Finding a target effective electron mass among crystals that contain gallium

Among 13 crystals that contain gallium, which one has an effective electron mass of 0.28 mₑ (within 0.01 mₑ)? We compute candidates singly with TASK in GPAW. We take the crystal structures from an earlier relaxation with PBEsol. Earlier calculations give the minimum direct gap of each candidate, as the following table lists.

```
candidate     structure  minimum direct gap (eV)
Ga2InN3           I-4m2                    1.596
GaP         zinc blende                    3.304
Ga3SbP2           I-4m2                    1.326
GaAl3N4              Pm                    4.978
ScGaN2             R-3m                    3.830
GaIn2P3           I-4m2                    1.993
Ga2AgAuS4        P222_1                    1.542
AlGa2N3           I-4m2                    3.703
Ga2O3              C2/m                    4.000
AlGa2N3              Cc                    3.785
ScAlGaInO6           Cm                    4.804
ScGa2N3           I-4m2                    3.609
GaAs        zinc blende                    1.632
```

To choose candidates, we use a trend from earlier results: among crystals that contain gallium, a larger minimum direct gap mostly comes with a larger effective electron mass. AlGa2N3 (I-4m2) comes first. Its effective electron mass is 0.24 mₑ. We need a larger minimum direct gap and take Ga2O3, with 4.000 eV. It returns 0.29 mₑ. The result satisfies the target 0.28 mₑ, so the search ends here. It takes two runs.